### Finding the biaxial strain in the (0001) plane that gives GeSnO4 (P-3m1) the wanted density

Using LDA in the unnamed code, I search for the biaxial strain in the (0001) plane at which the density of GeSnO4 (P-3m1) equals 5.91 g/cm³, within 0.01 g/cm³. For this question, I am limited to -2, -1, 0, +1 and +2 %.

I begin at -2 %, which gives 6.05 g/cm³.

My result is too high at this point. Since stretching a crystal usually lowers its density, the next setting should be -1 %. It gives 5.98 g/cm³.

The linear estimate from the last two runs puts the target at about 0.0 %. The nearest setting I can use is 0 %, and there I get 5.91 g/cm³.

With this I have reached 5.91 g/cm³ within the tolerance, after three runs in all.